# Screening crystals of space group P-4m2 for a target formation energy

The search looked for a formation energy of −0.6216 eV/atom, within 0.1000 eV/atom, among 11 crystals of space group P-4m2. Each candidate was calculated in turn in CP2K 2026.2 at the PBE level.

Values of volume per atom from earlier calculations were available for all candidates and are given below.

| candidate | volume per atom (Å³) |
|---|---|
| ZrGeO4 | 11.2 |
| ZrSnO4 | 12.0 |
| ZrSnSe4 | 26.1 |
| ZrSnS4 | 22.3 |
| KLiPbN2 | 19.8 |
| ZrSnTe4 | 33.0 |
| HfTi3O8 | 10.4 |
| ZrHf2NbS8 | 20.1 |
| Lu2TaNbSi4O16 | 11.1 |
| LuTaO4 | 11.4 |
| YGaP2 | 26.1 |

The choice of candidates followed earlier results for crystals of space group P-4m2, in which a larger volume per atom mostly came with a higher formation energy.

The search began with ZrGeO4, which gave −2.2368 eV/atom.

The result was too low, so a crystal with a larger volume per atom was taken next: ZrHf2NbS8, whose volume per atom is 20.1 Å³. It gave −1.1779 eV/atom.

The value lay below the target, so ZrSnSe4, with a larger volume per atom (26.1 Å³), followed. It gave −0.6310 eV/atom.

As this crystal met the target of −0.6216 eV/atom, it was taken as the result of the search.